The question was at which biaxial strain in the (100) plane the in-plane stress of AlNi2Sb (P4mm) comes to 1.2 GPa, within 0.3 GPa. We answered it with PBE calculations in VASP 6.6.1. Runs can be performed at -3, -1.5, +1.5 and +3 %, and at no other setting.

At -1.5 %, the first calculation gave -1.7 GPa. So far the result is too low. It is known that more stretching needs more tensile stress. The search therefore moves to +3 %. There the value is 2.0 GPa. Drawing a straight line through the last two results gives about +2.0 % for the target. The closest setting available, +1.5 %, gave 1.2 GPa. This lies within the tolerance of the target value. No further runs are needed.

The table that follows reports each run in the order of calculation.

```json
[
  {"strain (%)": -1.5, "in-plane stress (GPa)": -1.7},
  {"strain (%)": 3, "in-plane stress (GPa)": 2.0},
  {"strain (%)": 1.5, "in-plane stress (GPa)": 1.2}
]
```